A search by density among crystals of space group P2_1 that contain germanium

The task: among 15 crystals of space group P2_1 that contain germanium, find a crystal with a density of 8.450 g/cm³, within 0.200 g/cm³. UPET 0.3.1 with PET-OMat-S calculates one candidate after another.

We start from the mean atomic mass of each candidate, which the table gives:

| candidate | mean atomic mass (u) |
|---|---|
| Pd2SiGe | 78.39 |
| Ni2SiGe | 54.53 |
| Mo2SiGe | 73.15 |
| CoPdGe2 | 77.65 |
| CoIrSiGe | 87.97 |
| FePtSiGe | 87.91 |
| PdMoGe2 | 86.91 |
| RuMoGe2 | 85.57 |
| FeNiSiGe | 53.81 |
| PdWGe2 | 108.88 |
| FePdSiGe | 65.75 |
| NiRuSiGe | 65.12 |
| PdIrGe2 | 110.97 |
| ZrTiSiGe | 59.95 |
| Mn2SiGe | 52.65 |

Among crystals of space group P2_1 that contain germanium, a higher mean atomic mass mostly goes with a higher density, as earlier results show. The search uses this to choose its candidates.

We begin with PdMoGe2 and obtain 9.183 g/cm³. A lower mean atomic mass should bring the value down, so we try Pd2SiGe (78.39 u) and find 8.395 g/cm³. That matches the target of 8.450 g/cm³, and the search stops after two runs.